Runs with r2SCAN in the unnamed plane-wave code are used to determine the biaxial strain in the (001) plane at which Ag2Te (P2_1/c) has a density of 8.30 g/cm³, within 0.01 g/cm³. Runs can be carried out at -1.5, -0.75, 0, +0.75 and +1.5 %, and nowhere in between.

At +0.75 %, the first calculation gives 8.19 g/cm³. At this stage the result is too low. It is known that stretching a crystal usually lowers its density, so the search moved to 0 %, which gave 8.24 g/cm³.

On a linear estimate from the two latest runs, the target lies near −0.90 %. The nearest setting is −0.75 %, giving 8.30 g/cm³. This lies within the tolerance, so the search ends here.